# CdTe (zinc blende): setting the volume per atom by changing the biaxial strain in the (001) plane

The target is a volume per atom of 33.21 Å³ for CdTe (zinc blende), with a tolerance of 0.01 Å³. The biaxial strain in the (001) plane is varied, and each setting is calculated with PET-OMAD-S+D3(BJ) in UPET. Only the values 0, +0.5, +1 and +1.5 % can be sampled in the calculations.

We start at +0.5 %. The result is 33.05 Å³.

The last value was too low. It is known that stretching a crystal usually gives it more volume. This points to +1.5 % as the next setting. The run gave 33.21 Å³. This value is close enough to the target. The search is complete after two runs.